### Screening crystals that contain lithium for a target formation energy

Which of 11 crystals that contain lithium has a formation energy of −0.8051 eV/atom within 0.1000 eV/atom? Candidates calculated in turn with r2SCAN using VASP 6.6.1. Mean atomic mass is available for every candidate:

<table>
<tr><th>candidate</th><th>structure</th><th>mean atomic mass (u)</th></tr>
<tr><td>CsLiWO4</td><td>I-4</td><td>55.4</td></tr>
<tr><td>LiIn2F6</td><td>P321</td><td>39.0</td></tr>
<tr><td>Li5AgTe3</td><td>P-62m</td><td>58.4</td></tr>
<tr><td>Li2GaRh</td><td>F-43m</td><td>46.6</td></tr>
<tr><td>Li2GeS3</td><td>Cmc2_1</td><td>30.4</td></tr>
<tr><td>LiTlC</td><td>half-Heusler</td><td>74.4</td></tr>
<tr><td>Li2Cd5</td><td>P4/mbm</td><td>82.3</td></tr>
<tr><td>NaLiTaNbO6</td><td>R3</td><td>40.0</td></tr>
<tr><td>Li2In5Ag</td><td>I4/mmm</td><td>87.0</td></tr>
<tr><td>Ca2LiGe</td><td>F-43m</td><td>39.9</td></tr>
<tr><td>Li2CdGeTe4</td><td>I-42m</td><td>88.7</td></tr>
</table>

Previous results for crystals that contain lithium: higher mean atomic mass, mostly higher formation energy. Used to order the candidates.

Run 1, NaLiTaNbO6: formation energy −2.8739 eV/atom. Below target, so higher mean atomic mass next: LiTlC, mean atomic mass 74.4 u, gives 0.7094 eV/atom. Linear estimate: mean atomic mass about 59.9 u. Closest remaining candidate Li5AgTe3 (58.4 u): −0.7957 eV/atom. Accepted as the crystal looked for. Total: three runs.